Target: an elastic constant C12 of 150 GPa, within 2 GPa, among 8 crystals that contain germanium. Candidates are run one by one with LDA in the unnamed code.

For each candidate, the volume per atom from earlier calculations is as follows.

| candidate | volume per atom (Å³) |
|---|---|
| Mg2Ge (antifluorite) | 20.7 |
| Si4Ge3C (P-43m) | 17.5 |
| NbAlSiGeO8 (I-4m2) | 9.9 |
| Si3GeSnC3 (P3m1) | 13.6 |
| YNbSiGeO8 (I-4m2) | 11.1 |
| Si2Ge3C (I-4m2) | 17.5 |
| ScNbSiGeO8 (I-4m2) | 10.5 |
| LaNbSiGeO8 (I-4m2) | 11.9 |

Among crystals that contain germanium, a larger volume per atom has mostly gone with a lower elastic constant C12 in earlier results, and the choice follows this. YNbSiGeO8 is run first and yields 77 GPa. Too low. Next comes NbAlSiGeO8, with a smaller volume per atom of 9.9 Å³, giving 150 GPa. That matches the target of 150 GPa, so this is the crystal sought. The search ends after two runs.